**Matching a target effective hole mass within crystals that contain aluminium**

Question: which of 13 crystals that contain aluminium reaches an effective hole mass of 0.48 mₑ, within 0.03 mₑ? I answer it one calculation at a time, with LDA in VASP. I relaxed all crystal structures with PBE+D3(BJ) before these calculations. Earlier calculations give the band gap of each candidate:

```
candidate            band gap (eV)
AlAgCl4 (C2/m)                2.69
Al2Ga9InSe12 (P31m)           0.77
ZnAl2P2I2 (Fmm2)              0.64
AlS (P6_3mc)                  1.30
AlGa9In2Se12 (P31m)           0.62
Al8Te3Se3S2 (P3m1)            0.62
AlGaIn2TeSe3 (Cm)             0.46
Al2SeS (Cm)                   1.14
AlB5N6 (R32)                  3.67
Al3Ga5Se6S2 (P3m1)            0.88
Al2SeS (P-6m2)                1.09
Al3GaTeSe3 (Cm)               0.91
AlGaTe2 (P3m1)                0.31
```

Among crystals that contain aluminium, a larger band gap has mostly gone with a larger effective hole mass in earlier results. This guides my choice.

I start with AlS. Its effective hole mass comes out at 0.58 mₑ.

The result is above the target, so the next pick has a smaller band gap. That is Al2SeS (Cm), with 1.14 eV, and it gives 0.47 mₑ.

So this is the one, and I stop here.